Finding a desired effective electron mass among crystals of space group C2

Target: an effective electron mass of 0.304 mₑ, within 0.020 mₑ. Candidates: 11 crystals of space group C2. Method: LDA in GPAW, one candidate per run. The structures come from an earlier relaxation with PBE.

Earlier calculations provide the following values of band gap.

\begin{tabular}{lr}
\hline
candidate & band gap (eV) \\
\hline
Na2BiSbO4 & 1.141 \\
K4Na4SiGe3As8 & 0.557 \\
ZrSnSe2S2 & 0.899 \\
Si2GeO6 & 4.426 \\
Si3Pb2C5 & 1.606 \\
Li4Al3GaO8 & 4.037 \\
Hf2GeO6 & 4.102 \\
Li4AlGa3O8 & 3.357 \\
MgSc6HfO12 & 3.720 \\
Zr2GeO6 & 4.274 \\
ZnHg2Te3 & 0.562 \\
\hline
\end{tabular}

This trend holds for crystals of space group C2 in earlier results: a larger band gap mostly means a larger effective electron mass. It guides the next choice.

The first candidate is Li4AlGa3O8. Its effective electron mass comes out at 0.428 mₑ.

Too high, so a crystal with a smaller band gap is tried: Si3Pb2C5, at 1.606 eV, which gives 0.313 mₑ.

The tolerance is met. The search is complete after two runs.